We look for the pressure at which ZrHfO4 (P4/mmm) has a lattice parameter a of 3.5669 Å, within 0.0020 Å. The runs use PBE in VASP 6.6.1. The available settings are 0, 2, 4 and 8 GPa. No other settings can be run.

First run: 0 GPa, giving 3.6026 Å.
The value so far is too high. Since pressure usually shortens the lattice parameters, the next setting is 2 GPa. It gives 3.5930 Å.
The linear estimate is about 7.4 GPa. We use 8 GPa, the nearest setting, and obtain 3.5660 Å.
This lies within the tolerance of the target. The search took three runs.